## Searching crystals of three elements for a wanted transverse speed of sound

Here the search runs over crystals, not settings: 14 crystals of three elements, each calculated in turn with PBE in the unnamed plane-wave code, until one has a transverse speed of sound of 2.1 km/s within 0.1 km/s.

This table lists the known mean atomic mass of each candidate.

```
candidate,mean atomic mass (u)
Al2SbAs (R3m),62.7
GaIn4P5 (I-4m2),68.4
CaClF (P4/nmm),31.5
TiAl2Pt (Heusler),74.2
KBiO2 (R-3m),70.0
Mg6TeSe5 (P3m1),55.7
LiTaO3 (R3c),47.2
Sc2HgS4 (P-42m),59.8
La3ScGe3 (P-6m2),97.1
TaPO5 (P4/nmm),41.7
Sc4InN5 (R-3m),36.5
ReMoO6 (P4mm),47.3
BaSrSi4 (C222_1),56.2
MnCO3 (R-3c),23.0
```

Among crystals of three elements, a higher mean atomic mass mostly goes with a lower transverse speed of sound, according to earlier results. This helps us choose.

The calculation for CaClF, the first candidate, gives 2.8 km/s. This lies above the target. A crystal with a higher mean atomic mass comes next, namely ReMoO6 (47.3 u), and the result is 4.0 km/s. The rule of thumb fails for ReMoO6: its result moved away from the target. The mean atomic mass is not the whole story, so we go on. Since the value is too high, the next candidate has a higher mean atomic mass: La3ScGe3 with 97.1 u, giving 2.2 km/s. This crystal meets the target within the tolerance, and the search ends after three runs.